Using MACE 0.3.16 with MACE-MPA-0, we screen 13 crystals that contain palladium one by one for a maximum zone-centre phonon frequency without LO shift of 345 cm⁻¹ within 20 cm⁻¹. For guidance, the mean atomic mass of each candidate is listed:

\begin{tabular}{lr}
\hline
candidate & mean atomic mass (u) \\
\hline
ZnIn2Pd (Pmm2) & 100 \\
NiPd2RuGe2 (P-4m2) & 86 \\
Pd6SiGe2 (P-6) & 90 \\
Mg4PdO6 (R-3c) & 27 \\
ScFePd (Imma) & 69 \\
PdPt3SiGe (Pmma) & 132 \\
Ba2Ca2CdPd3O8 (P4/mmm) & 57 \\
Co2PdIrSi8 (P4/mmm) & 53 \\
Li2Pd3Se8S (R-3m) & 71 \\
Pd3Rh3Bi5Sb (Cm) & 150 \\
Pd8SiGe3 (Pmm2) & 91 \\
ZrTaZnPd (P4mm) & 111 \\
CoPd2PtGe4 (Pm) & 95 \\
\hline
\end{tabular}

For crystals that contain palladium, earlier results link a higher mean atomic mass mostly to a lower maximum zone-centre phonon frequency without LO shift. This guides the selection. We start with CoPd2PtGe4, whose maximum zone-centre phonon frequency without LO shift comes out as 233 cm⁻¹. To raise the result, the next candidate has a lower mean atomic mass: Li2Pd3Se8S at 71 u, yielding 329 cm⁻¹. The search stops here: this is the crystal sought.